Among 12 crystals that contain molybdenum, is there one whose formation energy comes to 0.4550 eV/atom, within 0.0400 eV/atom? The formation energy of each candidate is worked out in turn, using PBE in CP2K.

Previous calculations supply the volume per atom of all the candidates, gathered in the table below.

```
candidate,structure,volume per atom (Å³)
NbMo,CsCl type,16.952
AgMo,WC type,16.688
Mo6C5,C2/m,11.464
Ta4WMoC6,P3m1,10.821
VMoN2,P4/mmm,9.601
MoS3,ReO3 type,25.727
Ti3MoSi4,Pm,14.713
AlOs2Mo,Heusler,14.445
AlW2Mo,Imm2,15.692
TaWMo2As4,P-6m2,21.024
HfMoCN,R3m,11.199
HfMoGe,I4mm,17.544
```

The choice is guided by what earlier results show for crystals that contain molybdenum: those with a larger volume per atom mostly also have a higher formation energy.

First up is AlOs2Mo: its formation energy comes out at −0.0940 eV/atom.

To bring the value up, the next choice has a larger volume per atom: TaWMo2As4, at 21.024 Å³, giving 0.4627 eV/atom.

That settles it: this is the crystal that meets the target of 0.4550 eV/atom.